Using the unnamed code with rVV10, we calculate the lattice parameter a of one candidate at a time until one of the 11 crystals of space group P3m1 comes within 0.05 Å of 3.06 Å.

We do know one thing in advance: the mean atomic mass of each candidate, listed below.

| candidate | mean atomic mass (u) |
|---|---|
| TiSnSe2S2 | 64.77 |
| FeBrCl | 57.07 |
| W2Sn2TeSeS6 | 83.67 |
| TaSi3Ge2C2 | 54.31 |
| MgPbSe2 | 97.36 |
| YGe2SbTe5 | 110.44 |
| Ti3WTeSe5S2 | 76.17 |
| NbSi3Ge2C2 | 43.31 |
| TiMo3Se3S5 | 61.08 |
| Re4Te5S3 | 123.25 |
| SiSn3C2 | 68.04 |

Earlier results for crystals of space group P3m1 suggest a trend: a higher mean atomic mass usually comes with a larger lattice parameter a. The choice of candidates follows this trend.

1. We start with FeBrCl. Its lattice parameter a is 3.65 Å.
2. To bring the result down, we pick a crystal with a lower mean atomic mass, namely NbSi3Ge2C2 at 43.31 u. The calculation gives 3.04 Å.

This result agrees with 3.06 Å within the tolerance, and the search ends with this crystal after two runs.